The aim is to find the share of Cu replaced by Au at which NiCu (R-3m) has a lattice parameter a of 2.5397 Å, to within 0.0020 Å. Each run uses EAM in LAMMPS. No setting other than 0, 6.25, 12.5 and 25 % is available for a run.

Starting at 25 %, the calculation returns 2.5633 Å.

A value too high at the extreme setting leaves settings on one side only. Of these, 12.5 % comes next. Its result is 2.5409 Å. This meets the tolerance. The search is complete.